The question is which of 12 films that contain tin has a surface energy of 0.29 J/m², within 0.04 J/m². We calculate the surface energy with MACE-MPA-0 in MACE, one candidate at a time. Each candidate's mean nearest-neighbour distance is already known from earlier calculations, and the table shows them.

```
candidate         crystal structure    film  mean nearest-neighbour distance (Å)
SnPb2SeS2(11-20)               P3m1   8.5 Å                                2.733
AuPdSn8(010)                   C222  11.7 Å                                2.817
Sn3TeSeS(11-20)                P3m1   8.5 Å                                2.763
Ge2SnO6(001)                   C2/c  10.6 Å                                1.813
ZnSnSb2(110)                  I-42d   8.9 Å                                2.699
Si3SnC4(11-20)                 P3m1   8.0 Å                                1.884
CdSnO3(11-20)                   R3c   5.5 Å                                2.079
Mn3Sn(0001)                P6_3/mmc   4.2 Å                                2.654
CdSn2Te2Se(010)              P2_1/m   6.6 Å                                2.807
MgSnO3(0001)                    R-3   4.8 Å                                1.956
CdSnSb2(11-20)                  R3m   9.4 Å                                2.828
CoNiCuSn(010)                P2_1/m   6.4 Å                                2.522
```

Among films that contain tin, a larger mean nearest-neighbour distance has mostly gone with a lower surface energy in earlier results, so we can use the mean nearest-neighbour distance as a guide. The first candidate is Ge2SnO6(001), which gives 1.23 J/m². The value is above the target, so we move to CoNiCuSn(010), with its larger mean nearest-neighbour distance of 2.522 Å. It gives 1.13 J/m². The result is above the target, so we pick a crystal with a larger mean nearest-neighbour distance, namely CdSnSb2(11-20) at 2.828 Å, and get 0.30 J/m². The result for CdSnSb2(11-20) is 0.30 J/m², which meets the target after three runs altogether.